**Which of the crystals of space group R-3m has the desired density?**

Which of 14 crystals of space group R-3m has a density of 5.8 g/cm³, within 0.2 g/cm³? To find out, the density is calculated for one candidate at a time with PBE in VASP 6.6.1. The following table gives the known mean atomic mass of each candidate.

| candidate | mean atomic mass (u) |
|---|---|
| Al4Ga3 | 45 |
| Si2Cl | 31 |
| LaB6 | 29 |
| NaSe3 | 65 |
| In3Sb2 | 118 |
| Si3B2C2 | 19 |
| Bi2Te2O | 138 |
| HgSe2 | 120 |
| Zr3Si2 | 66 |
| InAs2 | 88 |
| Ca2Y | 56 |
| Os2H | 127 |
| Te3O2 | 83 |
| Si2BiTe5 | 113 |

In earlier results for crystals of space group R-3m, a higher mean atomic mass has mostly been accompanied by a higher density. We use this trend to decide which of the candidates to examine.

For the first candidate, Zr3Si2, the density is found to be 5.2 g/cm³. Since the value lies below the target, we turn to a crystal with a higher mean atomic mass, namely Te3O2 with 83 u, and obtain 5.9 g/cm³. The calculation for Te3O2 gives 5.9 g/cm³, which meets the target of 5.8 g/cm³. In total, two runs were needed.